The question is which of 9 crystals of two elements has a bulk modulus of 300.31 GPa, within 7.00 GPa. The bulk modulus is calculated for one candidate at a time with AM05 in SIESTA. Here are the values of volume per atom for the candidates, all from earlier calculations:

```
candidate     structure  volume per atom (Å³)
ZrO2           P4_2/nmc                11.177
SbO               Pm-3m                16.995
ScN           rock salt                11.197
Ti2Ni      antifluorite                15.889
NiCu2          fluorite                13.005
Fe3Au        Cu3Au type                12.766
HfN           rock salt                11.411
TiN           rock salt                 9.352
La2O3             P-3m1                16.180
```

Earlier results for crystals of two elements show that those with a larger volume per atom mostly have a lower bulk modulus, which helps guide the choice of the next candidate.

First up is La2O3, with a result of 120.08 GPa. As the result lies below the target, the search continues with TiN, where the volume per atom is smaller at 9.352 Å³, and obtains 298.25 GPa. This crystal fits the requirement, so no further candidates need to be checked.